At which biaxial strain in the (111) plane does ZrCu (CsCl type) attain an in-plane stress of −2.9 GPa, to within 0.5 GPa? This was determined from PBE calculations performed with VASP. Calculations are available only at the following settings: -3, -1.5, +1.5 and +3 %.

At +1.5 %, the calculation gives 2.6 GPa. It is known that more stretching needs more tensile stress. As the value so far was too high, the search moved to −1.5 %, where the result was −2.7 GPa. With the target of −2.9 GPa reproduced within the tolerance, the search is complete.